We searched among 11 crystals with the rock-salt structure for one with an entropy at 298 K of 61 J/(K·mol of atoms), within 1 J/(K·mol of atoms), calculating the entropy at 298 K of one candidate at a time with PBEsol in Quantum ESPRESSO.

Before any runs were made, the mean atomic mass of every candidate was available, and the table listed it.

| candidate | mean atomic mass (u) |
|---|---|
| SrS | 59.8 |
| ScS | 38.5 |
| MgTe | 76.0 |
| ScSb | 83.4 |
| TlBr | 142.1 |
| LaSb | 130.3 |
| RbBr | 82.7 |
| LiF | 13.0 |
| LaS | 85.5 |
| CsBr | 106.4 |
| YSb | 105.3 |

Among crystals with the rock-salt structure, earlier results showed that the entropy at 298 K was mostly higher where the mean atomic mass was higher. The search followed this trend. The search started with ScS. Its entropy at 298 K was 26 J/(K·mol of atoms). Since the value was below the target, the search moved to a higher mean atomic mass with TlBr, at 142.1 u, which gave 61 J/(K·mol of atoms). This crystal fell within the tolerance, so the search was complete after two runs.